### Choosing the pressure that gives TaNb4N5 (C2/m) its target density

Task: determine the pressure for which the density of TaNb4N5 (C2/m) equals 9.58 g/cm³ to within 0.02 g/cm³, using optB88-vdW calculations in SIESTA 5.4.2. The available settings are 0, 5, 10 and 15 GPa. Runs cannot be performed anywhere else.

The first run, at 15 GPa, gives 9.86 g/cm³. The current result is too high. Given that pressure raises the density, 5 GPa is the sensible next choice, and it yields 9.57 g/cm³. This falls within the tolerance, which ends the search. Exactly 9.58 g/cm³ corresponds, by interpolation, to about 5.34 GPa.